The search covered 12 crystals of space group Cc, and the aim was a band gap of 0.53 eV, within 0.10 eV. The band gap was obtained for each candidate in turn with r2SCAN in GPAW 26.7.0. Before these calculations, the structures had been relaxed with a different method, PBE.

The values of the mean atomic mass, known in advance for each candidate, are collected below.

```
candidate  mean atomic mass (u)
LiAsSe2                    60.0
GaIn2P3                    65.4
GaIn2N3                    56.9
AlGa2N3                    34.7
SiGeN2O                    28.9
ZrSiN2O                    32.7
LiPSe2                     49.0
SiGeSnS6                   45.8
AlGaInP3                   50.7
Cu3I2Br                    87.4
GaCuAsCl                   60.9
PdPtSi2                    89.4
```

The selection was guided by earlier results for crystals of space group Cc, in which the band gap was mostly smaller where the mean atomic mass was higher.

1. For SiGeSnS6, the first candidate, the band gap was 1.99 eV.
2. This was too high, so a crystal with a higher mean atomic mass was taken next: GaCuAsCl, whose mean atomic mass was 60.9 u. It gave 0.53 eV.

The crystal examined last was accordingly the one being looked for.